Here we look for a strain along [11-20] under uniaxial stress that brings the minimum direct gap of WMoSe3S (P3m1) to 1.21 eV. The tolerance is 0.01 eV. The runs use PBE+D3(BJ) in VASP. Keep the available settings in mind. They are -1.6, -0.8, 0, +0.8 and +1.6 %, and nothing in between.

At 0 %, the first run gives 1.28 eV. This is above the target. One point alone shows no direction, so we add a run at +0.8 %. It gives 1.24 eV. From the last two runs, a linear estimate puts the target at about +1.40 %. We take +1.6 %, the closest available. It gives 1.21 eV. This is close enough to the target of 1.21 eV, and we stop after three runs.